The question for this entry: at which biaxial strain in the (001) plane does the strain normal to the plane of NiW (P4/mmm) reach -1.301 %, within 0.200 %? We answer it with LDA calculations in SIESTA 5.4.2. Only -1.6, -0.8, +0.8 and +1.6 % are available as settings for a run.

At +0.8 % the result is -0.836 %.

The current result is too high. It helps to recall that a crystal that is stretched in a plane usually gets thinner across it. Following that, we moved to +1.6 %, with a result of -1.718 %. The search ends without a match. The target of -1.301 % lies between the results for +0.8 % and +1.6 %, which are neighbouring settings, but neither result is within the tolerance. The closer one is +1.6 %, with -1.718 %. A straight line between the two results reaches the target at about +1.22 %.